Reaching a wanted change in volume per atom in BaCa2Ti3O9 (Cmmm): a scan of the pressure

At which pressure does the change in volume per atom of BaCa2Ti3O9 (Cmmm) come to -2.4 %, within 0.1 %? This is answered with calculations using MACE-MPA-0 in MACE 0.3.16. At settings other than 1.5, 3, 4.5 and 6 GPa, no runs could be done.

The search begins at 3 GPa, and the result there is -1.6 %. The value is too high. Since a single run does not show the direction, a second run follows at 6 GPa, giving -3.1 %. A linear estimate based on the last two runs points to about 4.6 GPa. We therefore run at 4.5 GPa, the closest available setting, and obtain -2.4 %. This meets the target within the tolerance, which ended the search.